We want to find the biaxial strain in the (001) plane at which TaRuWMo (F-43m) has a Fermi velocity of 3.691 ×10⁵ m/s, allowing a tolerance of 0.030 ×10⁵ m/s. The calculations use AM05 in VASP. The available settings for this search are 0, +1, +2 and +3 %, so the answer has to be taken from these alone.

Starting at 0 %, we obtain 4.036 ×10⁵ m/s. Since the value from the first run is too high and that run already used the end of the range, every remaining candidate lies on one side. The next candidate, +1 %, gives 3.919 ×10⁵ m/s. A straight line through the last two runs reaches the target at about +2.9 %. The nearest available setting is +3 %, which gives 3.618 ×10⁵ m/s. Since the results at +1 % and +3 % bracket the target, we try +2 %, which lies in between, and obtain 3.769 ×10⁵ m/s. The search ends without a setting inside the tolerance. The target of 3.691 ×10⁵ m/s falls between the results for +2 % and +3 %, which are adjacent among the available settings, yet both miss it. +3 % comes closest, with 3.618 ×10⁵ m/s. Interpolating linearly between the two gives an estimate of about +2.5 %.